### The biaxial strain in the (001) plane required for a given volume per atom of NiPt7 (P2/m)

The aim is to establish the biaxial strain in the (001) plane for which the volume per atom of NiPt7 (P2/m) lies within 0.03 Å³ of 14.67 Å³. To this end, runs at several settings were made with PBEsol in VASP. Calculations can be performed only at the following settings: -2, -1, 0, +1 and +2 %.

The search begins at 0 %, where the value obtained is 14.54 Å³. At this stage the result is too low. It is known that stretching a crystal usually gives it more volume, and the search therefore moves to +2 %, where the value is 14.82 Å³. According to a straight line through the last two points, the target lies at about +0.9 %. Of the available settings, +1 % is nearest. It yields 14.68 Å³. It agrees with the target of 14.67 Å³ within the tolerance, which concludes the search.